Calculations with PBEsol in Quantum ESPRESSO 7.5 are used to determine the strain along [001] under uniaxial stress at which the density of RbTiCuN2 (P-4m2) equals 4.55 g/cm³, within 0.01 g/cm³. Calculations can be carried out at the following settings only: -0.75, 0, +0.75 and +1.5 %.

At 0 %, the calculation yields 4.57 g/cm³. It is known that stretching a crystal usually lowers its density. With the current value too high, the setting is therefore moved to +0.75 %, and 4.55 g/cm³ is obtained. This is within the tolerance, and the search is ended.